Finding the share of K replaced by Cs that gives KTlO (C2/m) the wanted lattice parameter c

We searched for the share of K replaced by Cs that brings the lattice parameter c of KTlO (C2/m) to 6.40 Å within 0.02 Å, calculating each setting with r2SCAN in the unnamed plane-wave code. Calculations are available only at 0, 25, 50, 75 and 100 %, so the answer is limited to these settings.

At 25 %, the starting point, the result is 6.35 Å. This is too low, and since one run does not show which way to go, we made a second run at 0 %, which gives 6.25 Å. Moving the wrong way, the result called for a run on the other side, at 50 %, which yields 6.44 Å. Between the neighbouring settings 25 % and 50 % the result crosses the target of 6.40 Å, but neither lies within the tolerance, so no available setting fits. Of the two, 50 % comes closest with 6.44 Å, and a linear estimate puts the target at about 39 %.

A complete list of these runs, in the order in which they were made, is given in the table that follows.

| share replaced (%) | c (Å) |
|---|---|
| 25 | 6.35 |
| 0 | 6.25 |
| 50 | 6.44 |